Tuning the density of TiMoTe2Se2 (P-6m2) by biaxial strain in the (0001) plane

The question is which biaxial strain in the (0001) plane brings the density of TiMoTe2Se2 (P-6m2) to 6.99 g/cm³, within 0.02 g/cm³. Each run uses PBE+D3(BJ) in VASP. Available settings for runs: -1.6, -0.8, 0, +0.8 and +1.6 %, and none in between.

The first run, at 0 %, gives 6.91 g/cm³. The value so far is too low. Since stretching a crystal usually lowers its density, the next run uses -1.6 %, which gives 7.06 g/cm³. A straight line through the last two runs reaches the target at about -0.85 %. The nearest available setting, -0.8 %, gives 6.99 g/cm³. That is close enough to 6.99 g/cm³, within tolerance, so no further run is made.